# Finding the strain along [001] under uniaxial stress that gives CdTe (zinc blende) a wanted volume per atom

Here we search for the strain along [001] under uniaxial stress that gives CdTe (zinc blende) a volume per atom of 33.849 Å³, within 0.010 Å³, using PBEsol in GPAW 26.7.0. Keep in mind that runs can be done at 0, +1.2, +2.4 and +3.6 % and nowhere in between.

At +1.2 %, the first result is 33.934 Å³. So far the result is too high. We know that stretching a crystal usually gives it more volume, so we move to 0 % and get 33.855 Å³. The result is within the tolerance, so no more runs are needed. The search took two runs.